This search concerns Al4GaP5 (Imm2): which pressure brings its volume per atom to 20.28 Å³, within 0.02 Å³? Each run is a calculation with PET-OMAD-S in UPET. Only the settings 0, 0.5, 1 and 1.5 GPa are available for runs.

At 0 GPa, the first calculation yields 20.40 Å³. The value obtained is too high. Physically, pressure lowers the volume per atom. The search accordingly proceeds to 1 GPa, with a result of 20.16 Å³. From a straight line through the last two points, about 0.50 GPa is expected to meet the target. The nearest setting is 0.5 GPa, and it gives 20.28 Å³. This value meets the tolerance, and no further runs are needed.